Pressure as a control parameter for the mean nearest-neighbour distance of Ba2SrO3 (Cmcm)

For Ba2SrO3 (Cmcm), the pressure required to bring the mean nearest-neighbour distance to 2.5628 Å, within 0.0030 Å, was established by a series of PBEsol calculations with the unnamed plane-wave code. The available settings are restricted to 0, 1.5, 3, 4.5 and 6 GPa.

The first calculation, performed at 0 GPa, yielded 2.6043 Å.
The value obtained so far was too high. Since pressure usually brings the atoms closer together, the search moved to 1.5 GPa, which gave 2.5895 Å.
The target is reached at about 4.2 GPa according to a straight line through the last two results. At 4.5 GPa, the closest available setting, 2.5625 Å was found.
The target of 2.5628 Å is thus met within the tolerance, and the search was concluded after three runs.